### Search for a specified maximum zone-centre phonon frequency without LO shift in crystals of space group Pm that contain phosphorus

The aim is to find, among 13 crystals of space group Pm that contain phosphorus, one whose maximum zone-centre phonon frequency without LO shift equals 430.5 cm⁻¹ within 20.0 cm⁻¹. Candidates are calculated one at a time with PBEsol, using VASP.

The bulk modulus of each candidate is known from earlier calculations and is listed below.

| candidate | bulk modulus (GPa) |
|---|---|
| Al2Ga2Sb3P | 57.27 |
| B4PN3 | 287.62 |
| Al4AsP3 | 83.07 |
| Ga4Sb2AsP | 60.93 |
| GaIn3SbP3 | 60.62 |
| Ga2Sb2As3P | 35.27 |
| Al4PN3 | 153.54 |
| Al7GaP8 | 86.65 |
| In3SbAsP | 53.01 |
| In4As3P | 57.93 |
| Al2In2SbP3 | 64.26 |
| Al4As3P | 75.72 |
| Al3SbAs3P | 52.14 |

Earlier results for crystals of space group Pm that contain phosphorus show that those with a higher bulk modulus mostly have a higher maximum zone-centre phonon frequency without LO shift. This guides the choice of candidates. We start with In3SbAsP, which gives 303.8 cm⁻¹. The value is too low. We therefore turn to Al7GaP8, whose bulk modulus is higher at 86.65 GPa, and obtain 433.6 cm⁻¹. After two runs, the target is met by Al7GaP8, with 433.6 cm⁻¹.